Searching among crystals of space group Pbcn for a target maximum atomic spin moment

Which of 13 crystals of space group Pbcn has a maximum atomic spin moment of 3.68 μB, within 0.20 μB? The maximum atomic spin moment is calculated for one candidate at a time with PBE+U in VASP.

The table below lists the volume per atom of the candidates, as obtained in earlier calculations.

<table>
<tr><th>candidate</th><th>volume per atom (Å³)</th></tr>
<tr><td>EuPtCl4</td><td>25.89</td></tr>
<tr><td>Gd2INCl2</td><td>28.24</td></tr>
<tr><td>CoHgF4</td><td>14.23</td></tr>
<tr><td>FeCuF4</td><td>12.27</td></tr>
<tr><td>InNiF4</td><td>14.39</td></tr>
<tr><td>GdAgCl4</td><td>28.16</td></tr>
<tr><td>Rb2MnO2</td><td>20.66</td></tr>
<tr><td>NbVO4</td><td>11.35</td></tr>
<tr><td>LiMnF4</td><td>11.13</td></tr>
<tr><td>EuB2O4</td><td>12.85</td></tr>
<tr><td>NaCoF4</td><td>12.99</td></tr>
<tr><td>Gd2NCl3</td><td>23.08</td></tr>
<tr><td>MnAgF4</td><td>14.62</td></tr>
</table>

In crystals of space group Pbcn, as earlier results show, those with a larger volume per atom mostly also have a larger maximum atomic spin moment. The search is directed accordingly.

Starting with EuB2O4, we obtain a maximum atomic spin moment of 6.74 μB. Because this is too high, the search moves to NbVO4, a crystal with a smaller volume per atom of 11.35 Å³. Its result is 1.83 μB. From the last two results, a linear estimate suggests a volume per atom of about 11.92 Å³. We therefore calculate FeCuF4, whose volume per atom of 12.27 Å³ is the closest left, and obtain 3.81 μB. This crystal matches the target of 3.68 μB within the tolerance and is the one that was looked for.